## Finding a crystal with a set density among crystals of three elements

This search covers 10 crystals of three elements. The target is a density of 13.485 g/cm³, with a tolerance of 0.300 g/cm³, and I calculate the candidates singly with PBEsol in VASP.

Here is the mean atomic mass of every candidate, known in advance.

| candidate | structure | mean atomic mass (u) |
|---|---|---|
| HfAgSi2 | P4/nmm | 86 |
| In2Cd3Pt3 | Pmm2 | 144 |
| AlCoIr2 | P3m1 | 118 |
| ReW3O12 | I4mm | 58 |
| ZrTaSi2 | Pmc2_1 | 82 |
| TaNbB2 | R-3m | 74 |
| In5As4N | I-4m2 | 89 |
| Li2InAu | F-43m | 81 |
| ZrFe2Si2 | I4/mmm | 52 |
| VWO4 | Immm | 50 |

To choose the next candidate, I relied on earlier results for crystals of three elements: in these, a higher mean atomic mass mostly comes with a higher density. I started with HfAgSi2. Its density comes out as 8.758 g/cm³. Since the result is too low, I moved to In2Cd3Pt3, whose mean atomic mass is higher at 144 u. The result is 13.310 g/cm³. With this result, I have found the crystal I was looking for, after two runs.